Search over biaxial strain in the (0001) plane for a specified mean nearest-neighbour distance of Cu3Au3Sn2 (P-6m2)

At what biaxial strain in the (0001) plane does Cu3Au3Sn2 (P-6m2) have a mean nearest-neighbour distance of 2.7641 Å, within 0.0020 Å? This is determined by calculation, using PBE in GPAW. Calculations can only be run at the following settings: -1, 0, +1 and +2 %.

We began at 0 %, which gives 2.7692 Å.

The result exceeds the target, but one run cannot show the trend. A second run at +1 % gives 2.7611 Å.

No setting meets the tolerance. The target of 2.7641 Å lies between the results for 0 % and +1 %, which are neighbouring settings, but neither is close enough. The nearer is +1 %, at 2.7611 Å. A straight line between the two results reaches the target at about +0.6 %.